# Picking one of the crystals that contain tellurium by its density

The task is to find which of 14 crystals that contain tellurium reaches a density of 5.046 g/cm³ ±0.090 g/cm³. Candidates are run one by one with PET-OMAD-S in UPET. For all candidates the mean atomic mass is known already:

```
candidate    structure  mean atomic mass (u)
MgZn5Te3S3        P31m                 69.18
ZnHgTeSe          Pmm2                118.14
Mg2Zn2TeSe3         Pm                 67.99
Sn6Te2Se3S          Pm                103.04
MgZnCdTe3         P3m1                 97.48
Ge4TeSeS2         Pmmm                 70.15
ZnAlSbTe           R3m                 85.43
Ge4SnTe2Se3        R3m                 90.13
Sn2TeS          P4/mmm                 99.27
Mg2CdWTe6         Pmmn                111.05
Rb2TeBr6         Fm-3m                 86.44
MgTe         rock salt                 75.95
SnTe         NiAs type                123.16
K2Li2TeS          Imma                 41.96
```

Among crystals that contain tellurium, those with a higher mean atomic mass have mostly had a higher density in earlier results. That guides which candidate to try. First candidate SnTe, result 6.473 g/cm³. Above the target. A lower mean atomic mass is tried with MgZnCdTe3 (97.48 u), which gives 5.088 g/cm³. It matches 5.046 g/cm³, which ends the search after two runs.